We search 15 crystals that contain dysprosium for a mean nearest-neighbour distance of 1.8224 Å, within 0.0400 Å, calculating one candidate at a time with MACE-MPA-0 in MACE 0.3.16. For all candidates, the mean atomic mass is known in advance:

| candidate | mean atomic mass (u) |
|---|---|
| Dy3AlN (Pm-3m) | 105.70 |
| DyZnPO (R-3m) | 68.71 |
| DyMg (CsCl type) | 93.40 |
| DyAl2 (cubic Laves) | 72.15 |
| KDyTe2 (R-3m) | 114.20 |
| LiDySe2 (R-3m) | 81.85 |
| DyMn2Si2 (I4/mmm) | 65.71 |
| RbDyPdO3 (Imm2) | 67.06 |
| DyNiSb (half-Heusler) | 114.32 |
| DyZrHf2 (Pmm2) | 152.68 |
| DyAuGe (P6_3mc) | 144.03 |
| DyBi2ClO4 (P4/mmm) | 84.99 |
| DyTiSi (P4/nmm) | 79.48 |
| Dy2TeO2 (I4/mmm) | 96.92 |
| DyVO4 (I4_1/amd) | 46.24 |

For crystals that contain dysprosium, earlier results indicate that the mean nearest-neighbour distance is mostly larger where the mean atomic mass is higher. The choice of candidates follows this.

The search begins with DyBi2ClO4. Its mean nearest-neighbour distance is 2.4163 Å.

Being above the target, this calls for a lower mean atomic mass. DyVO4, at 46.24 u, gives 1.8399 Å.

This meets the target: DyVO4, at 1.8399 Å.